We ask at which biaxial strain in the (110) plane the in-plane stress of KMgF3 (cubic perovskite) reaches −1.5 GPa within 0.1 GPa, and answer this with SevenNet-l3i5+D3(BJ) calculations in SevenNet. We compute this quantity only at -1, -0.5, +0.5 and +1 %.

The search begins at −0.5 %, which yields −0.8 GPa. So far the value is too high. The known trend that more stretching needs more tensile stress points toward −1 %, and the run there produces −1.5 GPa. The result meets the tolerance, and no further runs are needed.